The question addressed is which thickness of a film with (100) faces gives Si2CN4 (Aea2) an ionisation energy of 7.84 eV to within 0.01 eV. The answer comes from a series of PBE0@PBE calculations in GPAW 26.7.0. The geometries entering the workflow had already been relaxed using PBE, not the method of the property calculations. No runs can be made between the listed settings, which are 5.5, 8.3, 11.1 and 13.8 Å.

Starting at 8.3 Å, the workflow obtains 7.78 eV. This is too low, and a single run does not show which way the setting should move, so a second run follows at 5.5 Å. It gives 7.68 eV. The last step moved the value the wrong way, so the next run is at 13.8 Å, on the other side, and gives 7.86 eV. The target lies between the results at 8.3 Å and 13.8 Å, so the next run is at 11.1 Å, between the two. It gives 7.84 eV. This meets the target within the allowed tolerance, and the search ends with four runs in total.